Determination of the biaxial strain in the (0001) plane at which Ga6In6TeSe9S2 (P31m) attains a specified band gap

This record addresses the following question: at which biaxial strain in the (0001) plane does the band gap of Ga6In6TeSe9S2 (P31m) reach 0.78 eV, within 0.06 eV? The answer is determined by calculations with GLLB-SC in GPAW. Before the present calculations, each structure was relaxed with PBE+D3(BJ). The search is restricted to the computed settings, namely 0, +1.2, +2.4 and +3.6 %.

The first run, at 0 %, gives 1.20 eV. A value that is too high at the outermost setting leaves only one direction open. This was the outcome of the first run, and the search continued with +1.2 %, which gave 0.89 eV. The last step moved in the right direction but not far enough. The next run, at +2.4 %, gives 0.61 eV. For this entry no available setting is accepted. The target, 0.78 eV, falls between the results at +1.2 % and +2.4 %, two neighbouring settings, and neither is within the tolerance. The closest value, 0.89 eV, comes from +1.2 %. On a straight line between the two results the target corresponds to about +1.7 %.